Using GPAW and PBE+D3(BJ), we search for the biaxial strain in the (0001) plane at which WMoTeS3 (P3m1) reaches a density of 7.07 g/cm³ within 0.02 g/cm³. Calculations are available only at the following settings: 0, +1, +2 and +3 %.

We begin at +1 % and obtain 7.29 g/cm³.

So far the result is too high. We know that stretching a crystal usually lowers its density. Following that, the next run uses +2 % and yields 7.17 g/cm³.

From a linear estimate based on the last two results, the target lies near +2.8 %. At +3 %, the closest setting, the result is 7.06 g/cm³.

With this result inside the tolerance, the search ends after three runs.

Gathered in one place, the runs of this exercise are listed below in the sequence in which they were made.

```
strain (%)	density (g/cm³)
1	7.29
2	7.17
3	7.06
```